### Search among crystals of space group R32 for a chosen mean nearest-neighbour distance

LAK calculations in VASP are used to find, among 12 crystals of space group R32, one with a mean nearest-neighbour distance of 3.02 Å. A result within 0.04 Å counts as a match. Candidates are calculated one by one. Known values of mean atomic mass for the candidates:

```
candidate  mean atomic mass (u)
BaZrAl2O6                    38
SrSc2TiO6                    32
VMo2N3                       47
Mg5Au                        53
LaScAl2O6                    33
SrTiGa2O6                    37
SrTiAl2O6                    29
SrZrAl2O6                    33
VW2N3                        77
LaYAl2O6                     38
Ta3CN2                       97
Mg5Pb                        55
```

Among crystals of space group R32, those with a higher mean atomic mass mostly have a larger mean nearest-neighbour distance. The search uses this as a guide. Mg5Pb is calculated first. It gives 3.19 Å. Too high. VMo2N3 is chosen next for its lower mean atomic mass of 47 u. The result is 2.15 Å. Linear estimate from the last two results: mean atomic mass of about 54 u. Nearest remaining candidate: Mg5Au, at 53 u. Result: 3.02 Å. The crystal meets the target. No further candidates are needed.